InFeAgPd (F-43m): which pressure gives a mean nearest-neighbour distance of 2.732 Å, to within 0.002 Å? Calculations with PBEsol in the unnamed plane-wave code should answer this. We are restricted to 0, 2, 4 and 8 GPa. Any other setting cannot be run.

The first calculation, at 0 GPa, comes out at 2.744 Å.

2 GPa next, because the value is too high and pressure usually brings the atoms closer together. Result: 2.731 Å.

That meets the target of 2.732 Å within tolerance. No further runs needed.